Task: find which of 13 point defects in crystals that contain silicon has a maximum gap near the Fermi level of 5.65 eV, within 0.20 eV. The maximum gap near the Fermi level is calculated for one candidate at a time with r2SCAN in the unnamed plane-wave code. Starting point: distance to the site's neighbours per candidate, from earlier calculations.

| candidate | crystal structure | defect | mean distance to neighbours (Å) |
|---|---|---|---|
| SiGe5N8 | Cc | O-doped, cell of 28 atoms | 1.914 |
| Si4Ge | R-3m | B-doped, cell of 40 atoms | 2.105 |
| HfSiC2 | P6_3mc | Al-doped, +0.8% biaxial strain in the (0001) plane, cell of 32 atoms | 2.067 |
| Hf2SiSnO8 | I-4m2 | Sb-doped, cell of 48 atoms | 1.939 |
| MgSiO3 | C2/c | Ge-doped, cell of 60 atoms | 1.756 |
| Mg2SiGeN4 | P2_1 | Bi-doped, cell of 32 atoms | 2.450 |
| Si3Ge11 | Cm | In-doped, cell of 28 atoms | 2.590 |
| ZnAg2SiO4 | Pc | As-doped, cell of 32 atoms | 2.354 |
| SnSiO4 | I-4 | Sb-doped, cell of 30 atoms | 1.954 |
| MgGa2SiN4 | I-42m | Ge-doped, cell of 40 atoms | 1.912 |
| Si9Sn | R3m | As-doped, cell of 40 atoms | 2.426 |
| BeSiN2 | Pna2_1 | B-doped, cell of 64 atoms | 1.621 |
| CdCu2SiTe4 | I-42m | Se-doped, cell of 32 atoms | 2.495 |

For point defects in crystals that contain silicon, earlier results link a larger distance to the site's neighbours to a mostly smaller maximum gap near the Fermi level. The next candidate is chosen on that basis. Starting with Bi-doped Mg2SiGeN4, the calculated maximum gap near the Fermi level is 1.19 eV. Below target. The next candidate, B-doped BeSiN2, has a smaller distance to the site's neighbours of 1.621 Å and returns 5.73 eV. That matches the target of 5.65 eV, so this crystal is the one sought. The search is complete after two runs.